### Matching a target mean nearest-neighbour distance within crystals of space group Immm

Question: which of 13 crystals of space group Immm reaches a mean nearest-neighbour distance of 2.50 Å, within 0.03 Å? I compute candidates one by one using PET-OMat-S in UPET.

Known values of the mean atomic mass for the candidates:

```
candidate    mean atomic mass (u)
Ta4Al8Cu3Pt                    83
Al4InN5                        29
Zn3Se2S                        64
Pd2Pt                         136
Ge2SnS3                        60
Sc2InN3                        41
V2MoSnO8                       37
Sc2AlN3                        26
Ni4PdSi10                      41
Ge3SnO8                        39
HfNb2CN2                       67
Sc2GaN3                        34
YSc4N5                         34
```

Within crystals of space group Immm, earlier results link a higher mean atomic mass to a larger mean nearest-neighbour distance in most cases. I let this steer the search.

My first run is for Ge3SnO8. The mean nearest-neighbour distance is 1.92 Å.

That is too low, so I turn to a crystal with a higher mean atomic mass: Ta4Al8Cu3Pt, at 83 u. It gives 2.71 Å.

Drawing a straight line through the last two points, I expect the target at a mean atomic mass of roughly 71 u. I pick HfNb2CN2 (67 u) and get 2.21 Å.

Outcome: no match. By my results and the rule guiding the search, the wanted mean atomic mass lies between 67 u and 83 u. None of the candidates I have not yet tried falls inside those bounds. The closest was Ta4Al8Cu3Pt, at 2.71 Å.